We search for the strain along [0001] under uniaxial stress that gives CaZn2P2 (P-3m1) a basal-plane lattice thermal conductivity at 300 K of 8.69 W/(m K) within 0.05 W/(m K). The basal-plane lattice thermal conductivity at 300 K is calculated with PBEsol in VASP. Only the settings -3, -2, -1 and 0 % are available for calculation.

Run 1 is at -2 % and gives 8.42 W/(m K). The value is too low. The direction is not yet known, so a further run is made at -3 %. It yields 8.71 W/(m K). The deviation from 8.69 W/(m K) is within the tolerance. In total, the search took two runs. An interpolation between the runs gives about -2.93 % for exactly 8.69 W/(m K).